Screening crystals that contain zinc by maximum atomic spin moment

Using PBE+U in VASP 6.6.1, I calculate the maximum atomic spin moment of one candidate at a time until one of 16 crystals that contain zinc reaches 6.65 μB, within 0.20 μB.

Earlier calculations give the volume per atom of each candidate, listed in the table below.

| candidate | volume per atom (Å³) |
|---|---|
| RbZnFeF6 (Imma) | 16.22 |
| ZnFeAgF6 (P321) | 13.60 |
| Cs2Zn2Fe4O7 (P4_2/mnm) | 15.00 |
| Mn3ZnO7 (R-3) | 11.29 |
| Na2Zn4Ni2O7 (P4_2/mnm) | 12.70 |
| Eu6Zn23Sb (Fm-3m) | 20.08 |
| LaEu2Zn4Pd4 (Immm) | 20.90 |
| K2ZnCrF7 (Imma) | 15.09 |
| RbZn3CoF9 (P1) | 18.72 |
| Gd6Zn4Pd13 (Im-3m) | 19.20 |
| Zn4CrGaO7 (P6_3/mmc) | 11.71 |
| Mn4Zn3O6F6 (I-43m) | 14.54 |
| Zn2Fe3NiO8 (R-3m) | 10.95 |
| Zn2Co3NiO8 (R-3m) | 9.83 |
| Cs2Mn4Zn2O7 (P4_2/mnm) | 15.63 |
| ZnNiGeO4 (Pnma) | 11.29 |

Earlier results for crystals that contain zinc show that those with a larger volume per atom mostly have a larger maximum atomic spin moment. I use this to guide my choice.

I start with Cs2Zn2Fe4O7, whose maximum atomic spin moment comes out as 3.69 μB. To bring the value up, I go to a crystal with a larger volume per atom: LaEu2Zn4Pd4 (20.90 Å³). It gives 6.72 μB. With this crystal I have found the one with 6.65 μB, after two runs in all.